Here we look for a crystal with a volume per atom of 26.16 Å³, within 0.90 Å³, among 9 crystals that contain lead. One candidate at a time is calculated with SCAN using VASP. The mean atomic mass of each candidate is already known, as listed in the table below.

| candidate | structure | mean atomic mass (u) |
|---|---|---|
| PbC3 | P-4m2 | 60.8 |
| Mg2PbTe2Se | Imm2 | 98.3 |
| InSiPb | P6_3/mmc | 116.7 |
| Ba2TiPbO6 | P4/mmm | 62.6 |
| CdPbS2 | R3m | 95.9 |
| ZrTiPb2O6 | Pmm2 | 64.9 |
| Pb4Te3Se | P3m1 | 161.3 |
| SnPb2S3 | I4/mmm | 104.9 |
| TaPb2BiO6 | C2/m | 90.0 |

For crystals that contain lead, earlier results show a common pattern: when the mean atomic mass is higher, the volume per atom is mostly larger as well. Let's use that to pick candidates. As a first try, PbC3 gives 12.05 Å³. This is too low, so a crystal with a higher mean atomic mass is taken next: SnPb2S3, with 104.9 u. It gives 25.70 Å³. Here we have found the crystal we wanted, after two runs.